In this part I wanted to find out at which share of Re replaced by Fe the density of TiRe (CsCl type) reaches 13.125 g/cm³, within 0.300 g/cm³. To answer this I ran calculations with PBEsol in VASP. Runs were possible only at 0, 25, 50, 75 and 100 %, so I had to choose from these values.

I started at 100 % and got 6.970 g/cm³. Since I had started at one end of the range and the result was too low, I could only move in one direction. I chose 50 % next, and it gave 10.255 g/cm³.

From a linear estimate based on the last two runs, the target should be at about 6 %. I ran the closest available setting, 0 %, and got 13.274 g/cm³. Since this lies within the tolerance, I took it as the final result and stopped.

Here are all the runs described above, in the order in which I carried them out.

| share replaced (%) | density (g/cm³) |
|---|---|
| 100 | 6.970 |
| 50 | 10.255 |
| 0 | 13.274 |